Calculations with PBEsol in Quantum ESPRESSO were used to find the strain along [0001] under uniaxial stress at which ZnBeTeSe (R3m) attains an elastic constant C33 of 123.1 GPa, within 0.4 GPa. No settings other than 0, +1, +2 and +3 % can be used in the calculations.

The search was begun at 0 %, where 127.2 GPa was obtained. Since the first run, at the outermost setting, gave too high a value, only one direction was left open. Accordingly, +2 % was examined next, and 123.0 GPa was obtained. As this falls within the tolerance, no further settings were examined.